**The biaxial strain in the (001) plane at which CdHg4Te5 (I-4m2) reaches the wanted volume per atom**

In this part we want to find the biaxial strain in the (001) plane at which the volume per atom of CdHg4Te5 (I-4m2) reaches 35.0 Å³, within 0.1 Å³. To answer this we ran calculations with r2SCAN in VASP. Only the settings -3.6, -2.4, -1.2 and 0 % were possible for the runs.

We started at 0 % and got 35.5 Å³. Since stretching a crystal usually gives it more volume and our value was too high, it made sense to try −2.4 % next. That run gave 35.0 Å³. The result at −2.4 %, 35.0 Å³, is within the tolerance, so −2.4 % is our answer. The search took two runs.